The formation energy of 11 crystals that contain titanium is computed candidate by candidate at the PBE level in Quantum ESPRESSO until a value of −0.46 eV/atom within 0.09 eV/atom is obtained.

For each candidate, the mean nearest-neighbour distance obtained in earlier calculations is summarised in the table below.

| candidate | structure | mean nearest-neighbour distance (Å) |
|---|---|---|
| Hf2Ti3Nb3Si8 | Pmm2 | 2.61 |
| ZrHfTi2N4 | R-3m | 2.19 |
| Hf3TiNb2N6 | C2/m | 2.20 |
| ZrTiGe2O6 | P4/mmm | 2.12 |
| La2Ti2O7 | Fd-3m | 2.08 |
| TiTaRu2 | Pmma | 2.66 |
| TiSiGe | Imm2 | 2.71 |
| TiW4 | R-3m | 2.73 |
| Sr2TiRuO6 | P4/mmm | 2.12 |
| La2TiRuO6 | P4/mmm | 2.12 |
| ZrTi3Si4 | Cc | 2.50 |

The choice of candidates is guided by earlier results for crystals that contain titanium, in which those with a larger mean nearest-neighbour distance mostly show a higher formation energy. The first candidate, Sr2TiRuO6, yields a formation energy of −2.47 eV/atom. A larger mean nearest-neighbour distance is sought next because the value is too low, and TiTaRu2, with a mean nearest-neighbour distance of 2.66 Å, gives −0.53 eV/atom. The target of −0.46 eV/atom is thus met by this crystal, and no further candidates were examined.